# Thickness of a film with (11-20) faces as a means to set the minimum direct gap of ZnHgSeS (P3m1)

At which thickness of a film with (11-20) faces does the minimum direct gap of ZnHgSeS (P3m1) come to 1.0 eV, within 0.1 eV? This is answered with PBEsol in the unnamed plane-wave code. The calculations cover only the settings 4, 6.1, 8.1 and 10.1 Å.

The first setting is 6.1 Å. It gives 1.6 eV.
The value is too high. The direction is not yet known. A second run at 8.1 Å gives 1.3 eV.
The result moved the right way, not far enough. The search goes on to 10.1 Å, which gives 1.0 eV.
That is within the tolerance, so no further run is needed.